Screening crystals of space group P4_2nm that contain fluorine by lattice parameter c

Which of 13 crystals of space group P4_2nm that contain fluorine has a lattice parameter c of 9.99 Å, within 0.02 Å? We calculate the lattice parameter c for one candidate at a time with PBE+U in VASP 6.6.1. Each candidate's mean atomic mass is already available. The table lists it.

```
candidate  mean atomic mass (u)
CoCuAgF6                     38
CoAgRhF6                     43
LiCoPdF6                     32
AlFeAgF6                     34
LiNiPtF6                     42
NaMnPdF6                     33
MnNiAgF6                     37
CoAgSbF6                     45
LiFeCuF6                     27
NaVMnF6                      27
NaCoNiF6                     28
LiVFeF6                      25
ZnCrAgF6                     38
```

Among crystals of space group P4_2nm that contain fluorine, a higher mean atomic mass has mostly gone with a larger lattice parameter c in earlier results. The search uses this to choose candidates. The first candidate is LiFeCuF6. Its lattice parameter c comes out as 9.46 Å. The value is too low. LiNiPtF6, with a higher mean atomic mass of 42 u, comes next and gives 9.80 Å. We need a higher value and therefore a higher mean atomic mass. The next candidate, CoAgSbF6 (45 u), yields 10.00 Å. This crystal meets the target of 9.99 Å, and the search stops here.